This section determines the biaxial strain in the (001) plane at which the minimum direct gap of Ga6P5N (C222) reaches 0.762 eV, within 0.004 eV. The answer is obtained from PBE calculations in VASP. The available runs are restricted to the settings -1.2, 0, +1.2 and +2.4 %.

The search starts at 0 %, where the result is 0.754 eV.

The value is too low, but one run alone does not indicate the direction of change, so a second run follows at -1.2 %, giving 0.773 eV. No available setting reproduces the target of 0.762 eV within the tolerance. It lies between the results for the neighbouring settings -1.2 % and 0 %, of which 0 % is closer, with 0.754 eV. Linear interpolation between the two gives about -0.5 %.